Matching a wanted density of states near the Fermi level within crystals of space group P6/mmm

The aim here is to find, among 9 crystals of space group P6/mmm, one with a density of states near the Fermi level of 0.400 states/eV per atom to within 0.020 states/eV per atom. Each candidate gets its own TPSS calculation in VASP, one after the other. For the geometry, we relied on structures relaxed earlier with PBEsol. For guidance we have the mean atomic mass of all candidates, as follows:

```
candidate  mean atomic mass (u)
TaAl2                      78.3
GdNi5                      75.1
TaGa2                     106.8
TaC2                       68.3
LaRu3Si2                   83.0
CaCu5                      59.6
TaB2                       67.5
Li4CuAsF3                  24.8
LaCu5                      76.1
```

We lean on earlier results for crystals of space group P6/mmm, in which a higher mean atomic mass mostly goes together with a higher density of states near the Fermi level. We began with LaCu5, whose density of states near the Fermi level comes out at 0.662 states/eV per atom. Too high. Going to a lower mean atomic mass, we tried CaCu5 (59.6 u) and got 0.403 states/eV per atom. This crystal meets the target of 0.400 states/eV per atom, which completes the search.